This entry records a search among 13 crystals of space group P-4m2 for a maximum zone-centre phonon frequency without LO shift of 248.5 cm⁻¹, within 30.0 cm⁻¹. I run PET-OMat-S in UPET for one candidate at a time. The mean atomic mass is already known for every candidate and is listed below.

\begin{tabular}{lr}
\hline
candidate & mean atomic mass (u) \\
\hline
MnAl2ReSi2 & 59 \\
Si2GeC & 35 \\
V3Ga2Ni3N2 & 50 \\
Zr2Hf4SiGeO16 & 52 \\
Li2FeCoP2 & 32 \\
MnFeNi3Ir3 & 108 \\
Ta2NbSiO8 & 51 \\
B2PN & 17 \\
Ca2AgAuSb4 & 109 \\
NbPt2Mo5 & 120 \\
BeSnS2 & 48 \\
LuMgIn3Tl3 & 145 \\
Mn4Co2SiSn & 61 \\
\hline
\end{tabular}

In earlier results for crystals of space group P-4m2, the mean atomic mass and the maximum zone-centre phonon frequency without LO shift mostly move in opposite directions, with a higher mean atomic mass usually meaning a lower maximum zone-centre phonon frequency without LO shift. This guides my choice. The first candidate is Mn4Co2SiSn, and its maximum zone-centre phonon frequency without LO shift comes out as 326.9 cm⁻¹. To bring the value down I go to a higher mean atomic mass: MnFeNi3Ir3 at 108 u gives 249.5 cm⁻¹. This is the crystal I was looking for.